We ask which of 10 crystals that contain niobium has a shear modulus of 97.05 GPa, within 4.00 GPa. The shear modulus is calculated with PET-OMat-S in UPET, one candidate at a time.

Earlier calculations provide the mean nearest-neighbour distance for all of the candidates, summarised in the table that follows.

```
candidate    structure  mean nearest-neighbour distance (Å)
Li2NbSbO6          R-3                                 1.99
TaNbGe2BiSb       Imm2                                 2.80
NbMoN2          P4/mmm                                 2.20
NbMnBi2          P-3m1                                 2.86
NbRu6Mo         P4/mmm                                 2.71
ZrNbIr2           Amm2                                 2.67
HfTi2NbN4         P2/m                                 2.16
ZrNbZn2           Amm2                                 2.66
TaNb3As2P2        Pmm2                                 2.57
Nb2SiN3          P-3m1                                 2.07
```

Within crystals that contain niobium, earlier results link a larger mean nearest-neighbour distance to a lower shear modulus in most cases, which offers a guide for the search.

1. The first candidate is HfTi2NbN4, and its shear modulus comes out as 135.89 GPa.
2. Since the value is too high, we move to a crystal with a larger mean nearest-neighbour distance, namely TaNb3As2P2 at 2.57 Å. Its result is 96.62 GPa.

Since this result falls within the tolerance, this is the crystal that was sought, found after two runs.